## KLaO2 (R-3m): the pressure for a given lattice parameter a

This search looks for the pressure that gives KLaO2 (R-3m) a lattice parameter a of 3.664 Å ± 0.003 Å. The runs are made with PBEsol in Quantum ESPRESSO 7.5. The available settings are limited to 0, 2.5, 5 and 7.5 GPa.

The search starts at 0 GPa. The result is 3.691 Å. So far the value is too high. It is known that pressure usually shortens the lattice parameters. This points to 5 GPa as the next setting. The result is 3.641 Å. By a straight line through the last two results, the target lies at about 2.7 GPa. The nearest setting available is 2.5 GPa. There the result is 3.664 Å. This lies within the tolerance. The search ends after three runs.

The following table gives all runs in sequence.

```
pressure (GPa)  a (Å)
0               3.691
5               3.641
2.5             3.664
```